Which of the crystals that contain tin has the wanted shear modulus

The shear modulus is to be 95 GPa, within 2 GPa, for one of 15 crystals that contain tin. Candidates are calculated singly with PET-OMat-S, using UPET 0.3.1. From earlier calculations, the mean nearest-neighbour distances of the candidates are as follows.

| candidate | structure | mean nearest-neighbour distance (Å) |
|---|---|---|
| PtSn2 | fluorite | 2.8350 |
| Hg3SnTe2S2 | P4/mmm | 2.9127 |
| ZrHf2Sn3N8 | C2/m | 2.1375 |
| Cu3Ag3Sn2 | Pmm2 | 2.7807 |
| Si8GeSn3 | Cm | 2.4412 |
| Si6Ge3Sn2C | P1 | 2.2418 |
| InPd6Sn | Fm-3m | 2.8555 |
| CaY2SnS6 | P-6m2 | 2.6075 |
| Sc3SnB | Pm-3m | 2.5210 |
| SrAlSn | P-6m2 | 2.9627 |
| NiCuAgSn | F-43m | 2.7087 |
| ThRu2Sn2 | I4/mmm | 2.7721 |
| KSnAs | P6_3mc | 2.9526 |
| Sc6TlSnB2 | Fm-3m | 2.5292 |
| AuSnBi | P3m1 | 2.8367 |

Among crystals that contain tin, a larger mean nearest-neighbour distance has mostly gone with a lower shear modulus in earlier results, and we use this to choose.

Starting with Si8GeSn3, the calculated shear modulus is 28 GPa. Too low, so ZrHf2Sn3N8 is tried next, with its smaller mean nearest-neighbour distance of 2.1375 Å. Result: 95 GPa. That matches the target within the tolerance, and the search is complete after two runs.